The task is to identify, from 14 crystals of 5 elements, a crystal whose band gap equals 0.64 eV within 0.10 eV. I proceed candidate by candidate, calculating the band gap with PBEsol in Quantum ESPRESSO.

For each candidate I already have the formation energy from previous calculations, which the following table lists.

```
candidate                formation energy (eV/atom)
Sc2GaIn3Cu6O12 (P-31m)                       -1.606
CdSn2Pb3TeSe5 (Cmmm)                         -0.444
SrTiSnPbO6 (P4/mmm)                          -2.336
KSrZrNbO6 (P4_2/mmc)                         -2.998
CdSn2Pb3Te4Se2 (Cmmm)                        -0.344
HfTi2VSi4Ge4 (C222)                          -0.511
Al10GaInP6N6 (P1)                            -0.629
K3NaTeSO8 (P3m1)                             -1.632
CaH2CClO3 (C2/m)                             -1.755
K2NaLiTa4O12 (Amm2)                          -2.724
Y2Sc3Al2InN8 (Pm)                            -1.465
Mn2Fe2Co10NiPd (I4/mmm)                       0.070
Al4GaIn2BN8 (Cm)                             -0.785
Ca12BiSb3P2O3 (Fmm2)                         -1.676
```

Among crystals of 5 elements, a higher formation energy has mostly gone together with a smaller band gap in earlier results, and I let this guide my choice.

The first candidate is KSrZrNbO6, with a band gap of 2.33 eV. Since the value exceeds the target, the next candidate should have a higher formation energy. I chose Ca12BiSb3P2O3 (-1.676 eV/atom) and obtained 0.95 eV. The straight line through the previous two points meets the target at a formation energy near -1.379 eV/atom. I chose Y2Sc3Al2InN8, at -1.465 eV/atom, as the nearest remaining candidate and found 0.67 eV. With this, I have found the crystal sought. The search took three runs.